Which of the boron-doped crystals has the wanted maximum gap near the Fermi level

Among 10 boron-doped crystals, find one with a maximum gap near the Fermi level of 4.47 eV to within 0.20 eV. Each candidate needs its own PBEsol calculation in Quantum ESPRESSO.

Each candidate's distance to the site's neighbours is already known from earlier work. Here they are.

```
candidate	crystal structure	defect	mean distance to neighbours (Å)
Ti2Si3C5	Cm	B-doped, cell of 30 atoms	2.0287
Si3Sn3N8	Pm	B-doped, cell of 28 atoms	1.6284
C	diamond	B-doped, cell of 54 atoms	1.5818
Si3GeO8	C2	B-doped, cell of 24 atoms	1.4582
HfSiO4	F-43m	B-doped, cell of 24 atoms	1.4614
MgZn2CdO4	Pm	B-doped, cell of 32 atoms	1.5245
Si3N4	I-43d	B-doped, cell of 28 atoms	1.6025
ZnCdSe2	P-4m2	B-doped, cell of 32 atoms	2.1166
ZnSiN2	R3m	B-doped, cell of 28 atoms	1.4310
Na2GeO3	Cmc2_1	B-doped, cell of 36 atoms	1.4864
```

For boron-doped crystals, earlier results link distance to the site's neighbours and maximum gap near the Fermi level. Where the distance to the site's neighbours is larger, the maximum gap near the Fermi level is mostly smaller. That steers the search.

We begin with B-doped Si3N4. It gives 3.53 eV. That is too low. So we pick a crystal with a smaller distance to the site's neighbours: B-doped HfSiO4, whose distance to the site's neighbours is 1.4614 Å. It gives 4.48 eV. That matches 4.47 eV. The search ends after two runs.